# Finding the biaxial strain in the (001) plane that gives TiN (rock salt) a target volume per atom

For TiN (rock salt) we ask which biaxial strain in the (001) plane gives a volume per atom of 9.895 Å³ within 0.020 Å³. The answer comes from a series of revTPSS calculations carried out in VASP 6.6.1. We can only run the calculation at the following settings: 0, +0.75, +1.5 and +2.25 %.

At 0 %, the starting point, the result is 9.537 Å³.

The current value is too low, and since stretching a crystal usually gives it more volume, we choose +0.75 % for the next run. It yields 9.651 Å³.

Fitting a straight line through the last two results gives about +2.36 %. The next run is at +2.25 %, as close as we can get, and it gives 9.891 Å³.

Since this lies within the tolerance, we stop here.

Here are the runs from this section once more, in the order in which they were done.

| strain (%) | volume per atom (Å³) |
|---|---|
| 0 | 9.537 |
| 0.75 | 9.651 |
| 2.25 | 9.891 |